At which biaxial strain in the (0001) plane does the mean nearest-neighbour distance of Ga2SeS (P6_3mc) equal 2.394 Å, within 0.001 Å? PBE+D3(BJ) calculations in VASP are used to answer this. Runs are available at -1.5, -1, -0.5 and 0 % and at no intermediate or further settings.

The first calculation is done at 0 % and gives 2.409 Å. Because stretching a crystal usually moves its atoms apart, a value that is too high indicates which side to search. The next setting was -1 %, and the result was 2.399 Å. From the last two runs, a linear estimate gives roughly -1.50 %. The next run is therefore at -1.5 %, the nearest possible setting, and gives 2.394 Å. This is sufficiently close to the target of 2.394 Å, so the search ends after three runs.